Crystals of space group Pmm2: screening by volume per atom

13 crystals of space group Pmm2. Looking for a volume per atom of 11.11 Å³ (within 0.70 Å³). One calculation per candidate, PET-MAD-S 1.6 in UPET.

Mean atomic mass is already known for every candidate. Listed below.

```
candidate   mean atomic mass (u)
TiNbN2                        42
Ag3Pd3Sn2                    110
Al3Ga3AsP5                    43
AlInSbAs                      85
Hg3SbP                       151
CoCu5Sn2                      77
KLaAl2Ge2                     63
Y2ScNb                        79
Cd3SbP                        98
TiMoN2                        43
Ga2In2Bi3P                   128
Zn3SbP                        70
HfNb3N4                       64
```

Among crystals of space group Pmm2, earlier results link a higher mean atomic mass to a larger volume per atom in most cases. The choice follows this.

Run 1 is CoCu5Sn2. Its volume per atom comes out at 13.61 Å³. The value is too high. With a lower mean atomic mass of 64 u, HfNb3N4 is next and gives 10.87 Å³. This is the crystal we were looking for. The search ends.